Using PBE+D3(BJ) in GPAW, we searched for the biaxial strain in the (0001) plane at which the minimum direct gap of WMoSeS3 (P3m1) equalled 1.49 eV within 0.01 eV. Runs could be carried out only at -0.5, 0, +0.5 and +1 %, so the search was restricted to these settings.

We began at 0 % and obtained 1.62 eV.

Too high, but one run alone did not reveal which way to move. A run at +1 % followed and gave 1.49 eV.

The value was within the tolerance of the target, which ended the search.